### Share of C replaced by Si needed to reach a target maximum zone-centre vibration frequency for C (diamond)

Using LAMMPS with Tersoff, we look for the share of C replaced by Si at which the maximum zone-centre vibration frequency of C (diamond) comes to 594.97 cm⁻¹, to within 50.00 cm⁻¹. At settings other than 0, 50, 87.5 and 100 %, no runs can be done.

A first calculation at 87.5 % returns 817.31 cm⁻¹. With the value above target and no direction yet known, a run at 50 % follows and yields 973.62 cm⁻¹.

That step went the wrong way, so 100 %, on the other side, is next. It gives 626.76 cm⁻¹. The target of 594.97 cm⁻¹ is met within the tolerance, and the search is complete after three runs.

For reference, every run from the steps above is collected here, in order.

\begin{tabular}{lr}
\hline
share replaced (\%) & max. vibration at Γ (cm⁻¹) \\
\hline
87.5 & 817.31 \\
50 & 973.62 \\
100 & 626.76 \\
\hline
\end{tabular}